# Density across crystals that contain lithium

Search among 14 crystals that contain lithium for one with a density of 6.1 g/cm³, with a tolerance of 0.2 g/cm³. The density of each candidate is calculated in turn, with HSE06 in the unnamed code.

Already available for every candidate is the mean atomic mass, listed here.

```
candidate            mean atomic mass (u)
LiYRhSb (F-43m)                        80
NaLi3C2O6 (P-3m1)                      14
Li3AlGa2O6 (Cm)                        24
Li2SiF6 (P321)                         17
Li2TaNbO6 (R3)                         38
Li2ZrF6 (P-31m)                        24
Li2HfF6 (P-31m)                        34
Li2SnF6 (P321)                         27
Li2CO3 (P6_3/mmc)                      12
Li2O (antifluorite)                    10
Na3LiC2O6 (P-6m2)                      16
Li2NbF6 (P-31m)                        25
LiLuRhSb (F-43m)                      102
NaLiCO3 (P6_3/mmc)                     15
```

Within crystals that contain lithium, earlier results mostly pair a higher mean atomic mass with a higher density. The selection follows this.

NaLi3C2O6 is calculated first and gives 2.1 g/cm³.

Since this falls short, a candidate with a higher mean atomic mass is chosen: Li2TaNbO6 (38 u), which returns 6.1 g/cm³.

This is the crystal we were looking for, so the search stops here.